## Dependence of the density of Pd2Si (P6_3/mmc) on pressure

This search addresses the pressure at which Pd2Si (P6_3/mmc) attains a density of 10.28 g/cm³ (tolerance 0.04 g/cm³), using UPET 0.3.1 at the PET-OMAD-S level. No settings other than 0, 5, 10, 15 and 20 GPa were available for the calculations.

An initial run at 10 GPa yields 10.10 g/cm³. The current value was too low. Given that pressure raises the density, a run at 15 GPa was carried out, and 10.30 g/cm³ was found. The result falls within the tolerance, and the search was terminated at this point.